Among 15 crystals that contain magnesium, one with a formation energy of −2.59 eV/atom within 0.09 eV/atom is searched for. Each candidate is calculated in turn with PBE using SIESTA.

From previous calculations, the volume per atom is available for each candidate. These values are given below.

| candidate | volume per atom (Å³) |
|---|---|
| Mg2TiB6 (Cmmm) | 9.299 |
| SrMgCuBi2 (P3m1) | 30.018 |
| Mg4SiSn3As8 (P3m1) | 28.184 |
| MgZn5Hg2Te8 (P3m1) | 32.584 |
| Mg4GeSn (P4/mmm) | 24.421 |
| Mg2TiGeO6 (R3) | 10.491 |
| MgMnS2 (Cm) | 18.214 |
| Mg2ZnSe2S (I-4m2) | 25.051 |
| MgZn2CdO4 (Pm) | 13.453 |
| Mg2TiSnO6 (P4/mmm) | 12.373 |
| MgSiN2 (P3m1) | 11.244 |
| CaMgF4 (P4/mmm) | 12.299 |
| Ba2Mg3Hf2Co2 (P2/m) | 24.958 |
| MgZnNF (P3m1) | 14.321 |
| Mg4SiGeO8 (F-43m) | 10.157 |

Among crystals that contain magnesium, a larger volume per atom has mostly been found together with a higher formation energy in earlier calculations, and the search is guided accordingly.

The search starts with MgSiN2, for which −0.95 eV/atom is obtained. Too high. A smaller volume per atom is chosen next, that of Mg4SiGeO8 (10.157 Å³), which yields −2.50 eV/atom. This crystal is therefore the one that was sought, and the search ends.